Using PBEsol in GPAW 26.7.0, we look for the biaxial strain in the (0001) plane that brings the mean nearest-neighbour distance of WC (WC type) to 2.195 Å, within 0.001 Å. What we have to work with is a fixed set of settings, namely -1, -0.5, 0, +0.5 and +1 %.

We start at -0.5 %, which gives 2.186 Å.

What we have so far is too low. Physics helps here: stretching a crystal usually moves its atoms apart. Following that, the next setting is +0.5 %, and it gives 2.195 Å.

So we have hit the target of 2.195 Å within the tolerance, and it took two runs in total.